Which of 12 crystals of space group P6/mmm has a density of states near the Fermi level of 1.31 states/eV per atom, within 0.03 states/eV per atom? The density of states near the Fermi level is calculated with PW91 in SIESTA, one candidate at a time.

The table lists the mean atomic mass of each candidate, which is already known.

| candidate | mean atomic mass (u) |
|---|---|
| CaPt5 | 169.2 |
| LaIr5 | 183.3 |
| NaZn2 | 51.2 |
| AlP2 | 29.6 |
| YB2 | 36.8 |
| Ta | 180.9 |
| YC2 | 37.6 |
| Ti | 47.9 |
| LaGa2 | 92.8 |
| YGa2 | 76.1 |
| LaNi5 | 72.1 |
| AlB2 | 16.2 |

Among crystals of space group P6/mmm, a higher mean atomic mass has mostly gone with a higher density of states near the Fermi level in earlier results. The search uses this as a guide. For the first candidate, AlB2, the result is 0.13 states/eV per atom. LaIr5 follows, as its mean atomic mass of 183.3 u is higher and the last result was too low. The result is 1.32 states/eV per atom. That value lies within the tolerance, and the search among crystals ends here after two runs.